For Ge2CO2 (I-4m2), where does the volume per atom hit 12.221 Å³, to within 0.010 Å³, as we vary the biaxial strain in the (001) plane? We find out with PBE+D3 in Quantum ESPRESSO 7.5. What we have to work with is a fixed set of settings, namely -3, -2, -1 and 0 %.

First we try 0 %. That gives 12.393 Å³.

The value so far is too high, and since stretching a crystal usually gives it more volume, the next setting to try is −2 %, which gives 12.218 Å³.

So we have hit the target of 12.221 Å³ within the tolerance, and it took two runs in total.